We search 12 crystals of space group R3m for a density of 13.027 g/cm³, within 0.300 g/cm³, calculating one candidate at a time with EAM in LAMMPS 22 Jul 2025. The following list gives the known mean atomic mass for all candidates.

| candidate | mean atomic mass (u) |
|---|---|
| W3Mo4 | 133.6 |
| Co3Ni3Pt | 78.3 |
| AlCu2Ag | 65.5 |
| Fe2Co2Ni | 57.6 |
| CoNi2Pt2 | 113.3 |
| FeCoPt2 | 126.2 |
| Cu2AgPt | 107.5 |
| Ti2TaCo8W | 77.7 |
| Fe2Co2Pd | 67.2 |
| Fe2CoNi2 | 57.6 |
| Fe2NiPt | 91.4 |
| Fe2Co2Pt | 84.9 |

For crystals of space group R3m, earlier results indicate that the mean atomic mass and the density mostly rise together, with a higher mean atomic mass going with a higher density. We let this guide the search.

The first candidate is CoNi2Pt2, whose density comes out at 15.179 g/cm³. The value is too high. A lower mean atomic mass should help, so we take Fe2NiPt, whose mean atomic mass is 91.4 u, and obtain 12.556 g/cm³. Since the result is below the target, we turn to a crystal with a higher mean atomic mass, namely Cu2AgPt (107.5 u). It gives 12.889 g/cm³. The search is thus finished after three runs, since this crystal is the one we set out to find.